Which of 13 crystals of space group P-3m1 has a maximum zone-centre phonon frequency without LO shift of 255 cm⁻¹ within 8 cm⁻¹? To answer this, candidates were calculated one after another using rVV10 as implemented in the unnamed plane-wave code. Each candidate's bulk modulus is already known from earlier calculations, and the values are tabulated as follows.

| candidate | bulk modulus (GPa) |
|---|---|
| SnPb2I6 | 17.51 |
| Sc2Ge2S5 | 46.43 |
| Hf3NbS8 | 40.70 |
| CdSb4Te7 | 37.72 |
| ZrNb3S8 | 46.15 |
| PtSn3Se8 | 39.48 |
| PtSn3S8 | 40.58 |
| Sc2Ge2Te5 | 36.02 |
| YI | 27.11 |
| Sc2Ge2Se5 | 42.39 |
| V2Pd3S8 | 19.39 |
| ReTeSe | 38.97 |
| TaWTe4 | 39.12 |

Among crystals of space group P-3m1, a higher bulk modulus has in earlier results mostly gone with a higher maximum zone-centre phonon frequency without LO shift. The selection of candidates was guided accordingly.

The first candidate is PtSn3S8, for which the maximum zone-centre phonon frequency without LO shift comes out at 336 cm⁻¹. This is too high, so a crystal with a lower bulk modulus was chosen next: CdSb4Te7, with a bulk modulus of 37.72 GPa. It gives 155 cm⁻¹. As the result falls short of the target, we turned to PtSn3Se8, whose bulk modulus is higher (39.48 GPa). The calculated value is 229 cm⁻¹. The search ended without success. Judging from the values already computed and from the rule by which candidates were chosen, a suitable crystal would have its bulk modulus in the range 39.48 GPa to 40.58 GPa. No remaining candidate meets this condition. Of those calculated, PtSn3Se8 came closest, at 229 cm⁻¹.